For MoB2 (R-3m), we look for the biaxial strain in the (0001) plane that brings the volume per atom to 9.16 Å³, allowing a tolerance of 0.01 Å³. Each run is a calculation with PBEsol in VASP 6.6.1. It is worth stating the constraint explicitly: the only settings available for runs are 0, +0.5, +1 and +1.5 %.

We begin at 0 % and obtain 9.02 Å³. The value so far is too low. Since stretching a crystal usually gives it more volume, the next setting should lie on the side this indicates, and so we take +1 %, which gives 9.16 Å³. That meets the tolerance, and we can stop after two runs.